## Finding the biaxial strain in the (001) plane that gives Sr2ZrSnO6 (I4/m) a chosen band gap

We ask at which biaxial strain in the (001) plane the band gap of Sr2ZrSnO6 (I4/m) reaches 4.73 eV within 0.01 eV, and answer this with r2SCAN calculations in VASP 6.6.1. We compute this quantity only at 0, +0.75, +1.5 and +2.25 %.

Starting at 0 %, we obtain a value of 4.80 eV.

The search starts at one end of the range, where the value turns out too high. The remaining settings all lie on one side, and the run with +0.75 % returns 4.73 eV.

This run satisfies the tolerance and completes the search.